# Search across crystals of four elements for a given band gap

Which of the 16 crystals of four elements has a band gap of 3.6 eV, to within 0.1 eV? The band gap is calculated for one candidate at a time with r2SCAN+D3(BJ)-ATM in the unnamed plane-wave code.

Values of formation energy from earlier calculations are available for all candidates:

\begin{tabular}{lrr}
\hline
candidate & structure & formation energy (eV/atom) \\
\hline
AlGa2InP4 & Amm2 & -0.508 \\
Zr3Mo3C2N4 & P-3m1 & -0.524 \\
TaWMo2As4 & Pmm2 & -0.283 \\
WMoSe2S2 & P-6m2 & -0.862 \\
SrCdSn2P4 & I-4 & -0.316 \\
Zn3Hg3Se2S4 & P1 & -0.589 \\
Ti4BrN4Cl3 & Fmm2 & -1.822 \\
Al5GaIn2As8 & I-4m2 & -0.517 \\
Al4GaSbAs4 & R3m & -0.498 \\
Zr2HfTiO8 & I-4 & -3.661 \\
LaY3Al4O12 & Im-3m & -3.590 \\
GaInAg2O4 & C2/m & -1.320 \\
Al2InBP4 & R3m & -0.311 \\
TaMoTeS3 & P3m1 & -0.955 \\
LiTaTeO6 & Imma & -2.006 \\
LaAgTeO & P3m1 & -1.654 \\
\hline
\end{tabular}

Earlier results for crystals of four elements show that those with a higher formation energy mostly have a smaller band gap, and this guides the choice of the next candidate.

The calculation for Al4GaSbAs4, the first candidate, yields a band gap of 0.8 eV. The last result is short of the target, so the search moves to LaY3Al4O12, which has a lower formation energy (-3.590 eV/atom). It returns 3.6 eV. That matches the target within the tolerance, and the search stops.